Mg3ZnTe4 (P-43m): adjusting biaxial strain in the (111) plane to reach a set mean nearest-neighbour distance

Task: find the biaxial strain in the (111) plane at which the mean nearest-neighbour distance of Mg3ZnTe4 (P-43m) reaches 2.7557 Å, within 0.0020 Å. Calculations with PBE in VASP 6.6.1 answer this. Runs are possible only at -2, -1, 0, +1 and +2 %.

At 0 %, the first result is 2.7440 Å.

Because stretching a crystal usually moves its atoms apart, a value that is too low calls for a move toward +2 %. There the result is 2.7569 Å. Close enough to 2.7557 Å. The search stops after two runs.